**Screening of crystals of space group Cmmm for a target density**

Among 12 crystals of space group Cmmm, a crystal with a density of 5.6 g/cm³ ± 0.2 g/cm³ is sought. Candidates are calculated one by one with SevenNet-0 in SevenNet.

Each candidate is listed with its mean atomic mass, which is already known.

| candidate | mean atomic mass (u) |
|---|---|
| TaNb3O8 | 49.0 |
| NbRuO4 | 43.0 |
| MgZnBr4 | 68.2 |
| Ba3Ti2SnO9 | 51.4 |
| Li2AgF4 | 28.2 |
| HfGeO4 | 52.5 |
| SnSiO4 | 35.1 |
| CoNiF4 | 32.3 |
| MoSnO4 | 46.4 |
| CoCu | 61.2 |
| NbSO | 47.0 |
| In2CoAu | 121.4 |

For crystals of space group Cmmm, earlier results indicate that the density is mostly higher when the mean atomic mass is higher. This is used to select candidates.

Run 1: Li2AgF4, density 3.6 g/cm³.

The result is too low. HfGeO4, with a higher mean atomic mass of 52.5 u, follows and gives 7.8 g/cm³.

Linear estimate from the last two points: target at a mean atomic mass of about 39.8 u. Closest remaining candidate: NbRuO4, at 43.0 u. Result: 6.2 g/cm³.

A straight line through the previous two results gives a mean atomic mass of about 39.4 u for the target. Next is SnSiO4 (35.1 u), the nearest remaining, with 5.7 g/cm³.

This meets the target within the tolerance, and the search among the crystals ends here.